Which of 15 crystals that contain zinc has a band gap of 3.37 eV, within 0.10 eV? The band gap is calculated for one candidate at a time, with PBE in CP2K. All structures come from an earlier relaxation with PBEsol. The candidates and their known mean atomic masses are listed below.

```
candidate,mean atomic mass (u)
ZnCdNiSn (P3m1),88.8
Ti6ZnNi (Pm-3),51.4
Mg2ZnCdW4O16 (C2),50.7
ZnSiO3 (Ibam),28.3
Mg2Zn5O7 (Cm),34.8
MgZn5S6 (P3m1),45.3
MnZnCd2O4 (P3m1),51.1
Zn2Te3O8 (C2/c),49.4
ZnGaNi2 (P4/mmm),63.1
MgZnCd2Te4 (P222_1),103.1
ZnIrAs2 (R3m),101.9
CdZnS2 (P3m1),60.5
Nb6ZnNi (Pm-3),85.2
Zn10Te3SeS6 (P1),65.4
Mg4ZnO5 (C2/m),24.3
```

Among crystals that contain zinc, a higher mean atomic mass mostly goes with a smaller band gap. This follows from earlier results and guides the search.

First, Mg2Zn5O7 is calculated. The result is 1.29 eV. This is under the target. Next is Mg4ZnO5, with a lower mean atomic mass of 24.3 u. The result is 3.40 eV. This is the crystal we were looking for. No more candidates are needed.